### Volume per atom among crystals of space group Imma that contain sulfur

Which of 11 crystals of space group Imma that contain sulfur has a volume per atom of 18.86 Å³, within 0.40 Å³? Candidates are calculated one by one with MACE-MPA-0 in MACE.

Mean atomic mass, already available, per candidate:

| candidate | mean atomic mass (u) |
|---|---|
| TaNbS5 | 62.0 |
| MoSnS4 | 57.1 |
| TiCrAgS4 | 48.0 |
| MnCoNiS4 | 43.0 |
| CsAlSO | 52.0 |
| BaSnS3 | 70.4 |
| Ca3GeS | 45.0 |
| MgZnGeS4 | 41.5 |
| TiSnS4 | 49.1 |
| MgZnSiS4 | 35.1 |
| MnFeCoS4 | 42.6 |

Guide for the selection: in earlier results for crystals of space group Imma that contain sulfur, mean atomic masses and volumes per atom mostly rise together.

Starting with Ca3GeS, the volume per atom comes out as 28.76 Å³. The result is above target, so MgZnSiS4, with a lower mean atomic mass of 35.1 u, is next. It gives 18.99 Å³. This crystal meets the target within tolerance. The search stops here.